For Ti2TaSiC2 (P6_3mc), the biaxial strain in the (0001) plane giving a density of 7.26 g/cm³ (within 0.01 g/cm³) is determined by PBE calculations in VASP 6.6.1. Runs can be made at 0, +0.75, +1.5 and +2.25 % and at no other settings.

A first run at 0 % gives 7.39 g/cm³.

Because stretching a crystal usually lowers its density, a value that is too high points to the next setting, +1.5 %. It gives 7.26 g/cm³.

This lies within the tolerance, and the search is complete.